Looking among crystals of the NiAs type for one with the wanted bulk modulus

The task is to pick out, from 12 crystals of the NiAs type, a crystal whose bulk modulus is 75.2 GPa within 8.0 GPa. Each candidate is calculated in turn with PBE, using CP2K.

For reference, these are the mean nearest-neighbour distances of the candidates, known from earlier calculations:

```
candidate,mean nearest-neighbour distance (Å)
PtSi,2.5373
CdTe,3.0914
ZrN,2.3074
InAs,2.8989
SiC,2.0346
HfN,2.2662
PbS,3.0279
TaAs,2.6338
InP,2.7935
TaN,2.2321
GaAs,2.7145
ScN,2.2828
```

Among crystals of the NiAs type, a larger mean nearest-neighbour distance has mostly gone with a lower bulk modulus in earlier results. That helped decide which candidate to try. First came CdTe. Its bulk modulus came out at 45.3 GPa. That is too low, so the next candidate has a smaller mean nearest-neighbour distance: PbS, with 3.0279 Å. It gave 51.5 GPa. Drawing a straight line through the last two results, the target should lie near a mean nearest-neighbour distance of 2.7852 Å. The closest remaining candidate is InP (2.7935 Å), which gave 70.6 GPa. Since that is close enough to 75.2 GPa, this crystal is the one the search was meant to find, and the search ends after three runs.